Calculations with PBEsol in VASP 6.6.1 determine at which strain along [001] under uniaxial stress the minimum direct gap of KF (rock salt) reaches 6.160 eV within 0.006 eV. The accessible settings are limited to -2, -1, 0, +1 and +2 %.

We start at +1 %, which gives 6.087 eV.

This is too low, and one run does not show which way to go, so a second run is made at 0 %. It gives 6.126 eV.

A linear estimate from the last two runs puts the target at about -0.9 %. The nearest setting available is -1 %, which gives 6.145 eV.

From a straight line through the last two results, the target lies at about -1.8 %. We run at -2 %, the nearest setting available, and obtain 6.161 eV.

The result matches the target of 6.160 eV within tolerance, and no further runs are needed.